Which of these 12 crystals that contain phosphorus reaches a bulk modulus of 49.62 GPa? A miss of up to 2.00 GPa is allowed. We compute the bulk modulus of one candidate after another, using PBE in VASP. Earlier calculations give the volume per atom of each candidate. They are listed below.

| candidate | structure | volume per atom (Å³) |
|---|---|---|
| In4SbAsP2 | Pmm2 | 29.574 |
| K5SrCaP3 | I-4m2 | 33.191 |
| YP | rock salt | 22.771 |
| Al6As5P | P31m | 23.060 |
| Mg2PBr | P3m1 | 23.390 |
| Ga5Sb2As2P | Imm2 | 25.470 |
| SrLi2MgP2O8 | P-3 | 11.001 |
| Al6SbAs2P3 | C2 | 23.116 |
| Ga5As4P | R3m | 23.135 |
| ScAlP2 | P3m1 | 23.529 |
| In4AsP2N | R3m | 24.475 |
| Al4SbP3 | P-43m | 22.955 |

Earlier results for crystals that contain phosphorus show a pattern. Those with a larger volume per atom mostly have a lower bulk modulus. This guides our choice.

ScAlP2 comes first. Its bulk modulus is 69.24 GPa. A larger volume per atom should bring the value down. So we try In4SbAsP2, at 29.574 Å³. The result is 49.38 GPa. The search ends here. This crystal is the one.